Search over biaxial strain in the (0001) plane for the volume per atom of MgSe (wurtzite)

MgSe (wurtzite), volume per atom. Want 27.908 Å³, within 0.050 Å³. Will scan biaxial strain in the (0001) plane. PBE calculations in SIESTA. We can compute at -2, -1, 0, +1 and +2 % and at no other settings.

First run at +2 %: 28.011 Å³. So far the value is too high. We know that stretching a crystal usually gives it more volume. That points to +1 %, which gives 27.773 Å³. The search ends here. The results for +1 % and +2 % bracket 27.908 Å³, but both miss the tolerance. +2 % comes closest with 28.011 Å³. A line through the two results hits 27.908 Å³ near +1.6 %.